**Picking one of the crystals of space group Pm by its minimum direct gap**

We have 9 crystals of space group Pm. We want one with a minimum direct gap of 0.95 eV, give or take 0.06 eV. Each candidate is calculated separately with PBE+rVV10L in VASP. All structures had already been relaxed with PBE+D3(BJ). The values here were calculated on those structures.

The mean atomic mass is available for all candidates. Here are the values:

| candidate | mean atomic mass (u) |
|---|---|
| Bi3SbTe3Se3 | 136.84 |
| Bi3SbTe6 | 151.43 |
| MgSnO2 | 43.75 |
| Bi2Sb2Te3Se3 | 128.12 |
| ZnSnF6 | 37.26 |
| ZnSnO2 | 54.02 |
| WMo3Se3S5 | 72.41 |
| WSeS | 98.29 |
| Mo4Te3S5 | 77.24 |

Among crystals of space group Pm, earlier results link the two properties. A higher mean atomic mass mostly comes with a smaller minimum direct gap. That guides the next choice.

The first candidate is MgSnO2. Its minimum direct gap comes out at 1.87 eV. Too high. We move to WSeS, whose mean atomic mass is higher at 98.29 u. That gives 1.14 eV. The value is above the target. Next comes a crystal with a higher mean atomic mass: Bi2Sb2Te3Se3, at 128.12 u. Its result is 0.19 eV. Here is where the search ends. The results so far, together with the rule we searched by, put the wanted crystal at a mean atomic mass between 98.29 u and 128.12 u. None of the untried candidates falls in that window. The closest we got was WSeS, at 1.14 eV. That took three runs in total.